The question here is which of 8 crystals that contain oxygen has a maximum zone-centre phonon frequency without LO shift of 650.55 cm⁻¹, within 10.00 cm⁻¹. The maximum zone-centre phonon frequency without LO shift is calculated for one candidate at a time with MS2 in VASP 6.6.1. For each candidate, the volume per atom is known from previous calculations. The values are as follows.

| candidate | volume per atom (Å³) |
|---|---|
| ZrHfO4 (P-4m2) | 11.07 |
| SnO2 (rutile) | 12.12 |
| La2O3 (P-3m1) | 16.18 |
| Bi2SeO2 (I4/mmm) | 18.33 |
| HfSnO4 (Cmmm) | 12.26 |
| LaLuO3 (R-3c) | 14.64 |
| GeSnO4 (Cmmm) | 10.82 |
| SiO2 (rutile) | 7.79 |

Since, among crystals that contain oxygen, the maximum zone-centre phonon frequency without LO shift has mostly been lower where the volume per atom is larger, the workflow takes this into account when choosing the next candidate.

Beginning with Bi2SeO2, the workflow obtains a maximum zone-centre phonon frequency without LO shift of 437.29 cm⁻¹.

With the last result too low, LaLuO3 is chosen next for its smaller volume per atom of 14.64 Å³. Its calculation gives 652.81 cm⁻¹.

Since the result lies within the tolerance around the target of 650.55 cm⁻¹, this crystal is the one sought, and the search is complete.